We want the mean nearest-neighbour distance of Al2Ga3InAs6 (P31m) at 2.4852 Å, within 0.0300 Å. Calculations with PBEsol in VASP 6.6.1 tell us which share of As replaced by N achieves this. Runs are available at 0, 33.3, 66.7, 83.3 and 100 % and at no other setting, so the answer must be one of these.

A first calculation at 100 % gives 1.9306 Å. Our first choice is the setting at one end of the range, and the result is too low. Only one side is left to search. We continue with 83.3 %, which gives 1.9903 Å.

The last step goes the right way but not far enough, so we move on to 66.7 %. It gives 2.0385 Å. The value approaches the target but does not reach it. At 0 %, further along, we get 2.4654 Å. With this value inside the tolerance, the search is complete after four runs.